Goal: find among 9 films that contain tantalum a crystal whose density of states near the Fermi level is 0.806 states/eV per atom, within 0.010 states/eV per atom. Each candidate was calculated separately with PBE in Quantum ESPRESSO 7.5.

Earlier calculations had given the mean nearest-neighbour distance for every candidate, as shown in the following table.

<table>
<tr><th>candidate</th><th>crystal structure</th><th>film</th><th>mean nearest-neighbour distance (Å)</th></tr>
<tr><td>TaC(001)</td><td>rock salt</td><td>6.7 Å</td><td>2.17</td></tr>
<tr><td>TaNb(010)</td><td>Cmme</td><td>7.0 Å</td><td>2.81</td></tr>
<tr><td>TaN(10-10)</td><td>P-62m</td><td>10.6 Å</td><td>2.03</td></tr>
<tr><td>TaW(010)</td><td>Cmmm</td><td>9.3 Å</td><td>2.75</td></tr>
<tr><td>TaVC2(11-20)</td><td>R-3m</td><td>6.2 Å</td><td>2.03</td></tr>
<tr><td>TaAl2Ni(100)</td><td>I-4m2</td><td>5.7 Å</td><td>2.61</td></tr>
<tr><td>Ta2NbV2C5(010)</td><td>Immm</td><td>8.8 Å</td><td>2.08</td></tr>
<tr><td>TaNbCN(010)</td><td>Cm</td><td>4.5 Å</td><td>2.10</td></tr>
<tr><td>TaIrSi2(100)</td><td>Pmn2_1</td><td>8.3 Å</td><td>2.46</td></tr>
</table>

Earlier results had shown that, for films that contain tantalum, the mean nearest-neighbour distance and density of states near the Fermi level mostly rise together, a larger mean nearest-neighbour distance going with a higher density of states near the Fermi level. This informed the choice.

We started with TaVC2(11-20), which gave 0.563 states/eV per atom.

Too low. The next candidate, TaC(001), had a larger mean nearest-neighbour distance of 2.17 Å and came out at 0.325 states/eV per atom.

The result for TaC(001) moved away from the target, against the rule of thumb, so the mean nearest-neighbour distance was not all that counted. The search went on. Since the result was too low, we chose TaW(010), with a larger mean nearest-neighbour distance (2.75 Å). Its result was 0.810 states/eV per atom.

This crystal met 0.806 states/eV per atom, which ended the search after three runs.